Selecting among crystals of space group P4/mmm that contain sulfur by maximum zone-centre phonon frequency without LO shift

The aim is to find, among 10 crystals of space group P4/mmm that contain sulfur, one whose maximum zone-centre phonon frequency without LO shift equals 496.4 cm⁻¹ within 10.0 cm⁻¹. Candidates are calculated one at a time with PET-MAD-S 1.6, using UPET 0.3.1. For each candidate, the mean atomic mass is available in advance, as listed below.

```
candidate	mean atomic mass (u)
ScP2S4Br	39.4
CdSnTeS	97.7
Rb4Cd2CS2	71.4
ScP2S4Cl	33.8
ScP2S4I	45.3
BeHgS2	68.4
CdSnSeS	85.5
Li4Cd2CS2	36.5
MoTeS6	52.0
W2SO9	45.3
```

The choice of candidates follows a trend from earlier results for crystals of space group P4/mmm that contain sulfur: a higher mean atomic mass mostly comes with a lower maximum zone-centre phonon frequency without LO shift.

We start with CdSnSeS, which gives 130.0 cm⁻¹. Being below the target, the result calls for a lower mean atomic mass. The next candidate, ScP2S4I at 45.3 u, gives 347.2 cm⁻¹. Since the result falls short of the target, the next candidate has a lower mean atomic mass. This is Li4Cd2CS2 (36.5 u), which gives 490.0 cm⁻¹. This crystal is therefore the one sought, found after three runs.